For ZnIn2O4 (spinel), which strain along [110] under uniaxial stress gives a mean nearest-neighbour distance of 2.0604 Å within 0.0005 Å? Calculations with PBEsol in VASP 6.6.1 decide. Runs can be made only at -2, -1, 0, +1 and +2 %.

The first run is at -1 % and gives 2.0642 Å.
The value so far is too high. Since stretching a crystal usually moves its atoms apart, the next setting is -2 %, on the side this indicates. It gives 2.0604 Å.
The target is 2.0604 Å, and this result is within the tolerance. Total: two runs.